**Picking one of the crystals of space group P-6m2 that contain tin by its mean nearest-neighbour distance**

The target is a mean nearest-neighbour distance of 2.547 Å, with a tolerance of 0.030 Å. There are 13 crystals of space group P-6m2 that contain tin to choose from. We calculate them one at a time, with PBEsol in VASP.

Before starting, look at the mean atomic mass. The table gives it for all candidates.

```
candidate   mean atomic mass (u)
Ti4GaSn                     63.3
AgSn4                      116.5
Sc2CuSnN4                   41.0
InCu9Sn2                    77.0
Fe2GeSn                     75.8
Ag2AuSn                    132.9
Cu3Pd3Sn2                   93.4
Pt4GeSn                    161.9
Ti6AlSn                     54.1
MgSnN2                      42.8
MgMn6Ge5Sn                  64.3
Ag3Pd3Sn2                  110.0
Au3Pd3Sn2                  143.4
```

Earlier results for crystals of space group P-6m2 that contain tin show a trend. Those with a higher mean atomic mass mostly have a larger mean nearest-neighbour distance. We use this to guide our choice. Let us begin with Pt4GeSn. Its mean nearest-neighbour distance is 2.638 Å. This result is too high. So we pick a crystal with a lower mean atomic mass. We choose Ag2AuSn, whose mean atomic mass is 132.9 u. It gives 2.886 Å. This step did not help. The result for Ag2AuSn went the wrong way. The mean atomic mass is only a rough guide. So we keep searching. To bring the value down, we pick a crystal with a lower mean atomic mass, Cu3Pd3Sn2 at 93.4 u. It gives 2.684 Å. A linear estimate from the last two results places the target near a mean atomic mass of 66.6 u. The closest remaining candidate is MgMn6Ge5Sn, at 64.3 u, giving 2.519 Å. This is the crystal we were looking for. The search stops here.